Goal: find among 13 crystals of space group P-6m2 one with an electronic permittivity of 5.6 within 0.1. Candidates are calculated one after another using PBE in VASP. The minimum direct gap of each candidate is known from earlier calculations. The table below lists them.

| candidate | minimum direct gap (eV) |
|---|---|
| LaBe2N2Cl | 1.50 |
| ScGaIn2O6 | 1.81 |
| Rb3BrCl2 | 4.23 |
| GaInBi2O6 | 1.92 |
| Y2MgSe4 | 1.64 |
| Li3BrCl2 | 4.64 |
| AlGaIn2O6 | 1.92 |
| K3BrCl2 | 4.31 |
| Tl3BrF2 | 2.07 |
| Mg2ZnO3 | 2.33 |
| Cs3BrCl2 | 4.36 |
| La2Se2S | 1.58 |
| Tl3Br2Cl | 2.13 |

Guide for this search: among crystals of space group P-6m2, those with a larger minimum direct gap mostly have a lower electronic permittivity. This comes from earlier results.

Candidate 1 is Li3BrCl2. The calculated electronic permittivity is 3.1. Too low. So the next pick has a smaller minimum direct gap. Mg2ZnO3, with 2.33 eV, gives 3.5. The value is too low, so the search moves to a smaller minimum direct gap. LaBe2N2Cl has 1.50 eV, and its result is 7.3. Too high. So the next pick has a larger minimum direct gap. Tl3Br2Cl, with 2.13 eV, gives 4.4. The result is below the target. La2Se2S has a smaller minimum direct gap (1.58 eV) and is tried next. It gives 5.9. The two latest results on a straight line point to a minimum direct gap near 1.69 eV. Of the remaining crystals, Y2MgSe4 is closest, with 1.64 eV. It gives 5.6. This is the crystal the search was for. The search ends.